### The Debye temperature of crystals of space group R-3m and the choice of a crystal

Calculations with PET-OMAD-S in UPET 0.3.1 are used to find which of 11 crystals of space group R-3m has a Debye temperature of 578 K, within 20 K. They are made for one candidate at a time.

The table below lists the volume per atom of each candidate, as known from earlier calculations.

```
candidate	volume per atom (Å³)
Zr3Hf4N7	11.55
KScO2	13.43
InCuO2	13.65
B6Bi	10.58
NbMo	16.81
SrCa4S5	23.15
Ta2NbB6	9.06
Al2PN	11.83
YInN2	13.36
Ni3Pb2S2	17.26
GaAlSb2	23.16
```

Among crystals of space group R-3m, a larger volume per atom has mostly gone together with a lower Debye temperature in earlier results, and the search makes use of this. Starting with NbMo, we find a Debye temperature of 280 K. Too low. Following the rule of thumb, we choose Ta2NbB6, whose volume per atom of 9.06 Å³ is smaller, and find 663 K. Joining the last two results by a straight line, we expect the target at a volume per atom of about 10.78 Å³. Among those left, B6Bi (10.58 Å³) is nearest and gives 643 K. This is too high, so the next candidate should have a larger volume per atom: Al2PN, with a volume per atom of 11.83 Å³. It gives 581 K. Since the result is within the tolerance, the search has found its crystal.